The aim was a uniaxial stress of -0.176 GPa for PbTiO3 (P4mm), to within 0.030 GPa, by adjusting the strain along [001] under uniaxial stress. The calculations used PBEsol in Quantum ESPRESSO 7.5. The available settings are limited to -1.5, -0.75, +0.75 and +1.5 %, so the answer has to be taken from among these.

At -1.5 %, the calculation gives -0.400 GPa. Because more stretching needs more tensile stress, and the current value is too low, the appropriate next step is +0.75 %. The run there gives 0.147 GPa.

Linearly, the target would be reached at about -0.58 %. The nearest setting available is -0.75 %, and it yields -0.174 GPa. With the result inside the tolerance, the search stops at this point.